We search 9 crystals that contain tin for a maximum zone-centre phonon frequency without LO shift of 238.5 cm⁻¹ within 20.0 cm⁻¹, calculating each candidate separately with MACE-MPA-0 in MACE.

Below, we list the mean atomic mass that is already known for each candidate.

```
candidate,structure,mean atomic mass (u)
BaAu2SnO4,P-3m1,89
Ni2PdSn,F-43m,86
Cu2GeSnO4,P-3m1,48
MoSn2,P6_422,111
Li2SnPb,Heusler,85
ZnCd2SnO4,P3m1,59
ZnCu2SnO4,P-3m1,47
Ti3Co3Si2Sn,P-62m,55
Ga4SnO8,C2/m,40
```

In earlier results, crystals that contain tin whose mean atomic mass is higher mostly show a maximum zone-centre phonon frequency without LO shift that is lower. The choice of candidates relies on this.

The first candidate is ZnCd2SnO4, with a maximum zone-centre phonon frequency without LO shift of 448.2 cm⁻¹. To bring the value down, the next candidate is Li2SnPb, with a higher mean atomic mass of 85 u. It gives 248.3 cm⁻¹. This crystal reaches the target of 238.5 cm⁻¹ within the tolerance, and the search stops.